### Minimum direct gap of SrS (rock salt) as a function of thickness of a film with (001) faces

We look for the thickness of a film with (001) faces at which SrS (rock salt) has a minimum direct gap of 2.84 eV, within 0.01 eV. The runs use r2SCAN in VASP. The structures used here are those relaxed with PBEsol. Only the following settings are available for calculation: 9, 12, 14.9 and 17.9 Å.

The first run, at 12 Å, gives 2.88 eV.

The value lies above the target. With only one run, the direction is unknown, so 14.9 Å is tried next. It yields 2.84 eV. The deviation from the target 2.84 eV is within the tolerance. The search ends here.